At which pressure does the lattice parameter c of SiPbAsP (R3m) reach 26.56 Å, within 0.05 Å? We answer this with calculations using rev-vdW-DF2 in VASP 6.6.1. The runs are limited to 0, 2, 4 and 8 GPa.

The first run is at 0 GPa. It gives 27.57 Å.

Our value is too high. It is known that pressure usually shortens the lattice parameters. This points to 2 GPa as the next setting. With 2 GPa, the value is 27.19 Å.

A linear estimate from the last two runs points to about 5.3 GPa. We take the nearest setting, 4 GPa. The result is 26.92 Å.

The last two runs give a linear estimate of about 6.7 GPa. The nearest available setting is 8 GPa. There we get 26.53 Å.

This result matches 26.56 Å within the tolerance. So the search is complete.